Adjusting the share of Si replaced by Sn to obtain a chosen density for Si3Ge3N8 (P-6)

To find the share of Si replaced by Sn at which Si3Ge3N8 (P-6) has a density of 5.374 g/cm³, within 0.070 g/cm³, a series of PET-OMat-S+D3(BJ) calculations was run in UPET. Runs can be performed at 0, 33.3, 66.7 and 100 %, and at no settings in between.

The search begins at 33.3 %, with a result of 4.837 g/cm³. The result falls short of the target, and one run is not enough to tell which way to go. At 66.7 %, the second run yields 5.326 g/cm³. This meets the target of 5.374 g/cm³ within the tolerance, so the search stops after two runs.